## How the pressure of TiAl3 (I4/mmm) depends on isotropic strain: status of the search

This part concerns TiAl3 (I4/mmm). Using PBE calculations in the unnamed plane-wave code, I search for the isotropic strain at which its pressure is −2.0 GPa, give or take 0.8 GPa. I have set up calculations at -1.2, -0.52, +0.59 and +5 % only. Settings between these values are not possible.

My first calculation was at +5 %. The result is −11.4 GPa. The value so far was too low. Since compressing the lattice raises the pressure, I moved to −0.52 %, on the side this points to, and obtained 1.7 GPa. The linear estimate from the last two runs is about +1.04 %. At +0.59 %, the nearest setting I can use, the result is −1.8 GPa. Since this is within the tolerance, no further runs were needed.